### Biaxial strain in the (001) plane as a handle on the density of Zr4CN3 (Cmmm)

For Zr4CN3 (Cmmm), the task is to tune the biaxial strain in the (001) plane until the density is 6.954 g/cm³ to within 0.010 g/cm³. The calculations were done with PBE in VASP. Only -0.75, 0, +0.75 and +1.5 % are available as settings for the runs, so intermediate values can't be checked directly.

The first run, at +1.5 %, gives 6.882 g/cm³.

As the value is too low and stretching a crystal usually lowers its density, the search shifts to +0.75 %. That run gave 6.954 g/cm³. That sits within the tolerance of the target, so no further runs are needed. Total: two runs.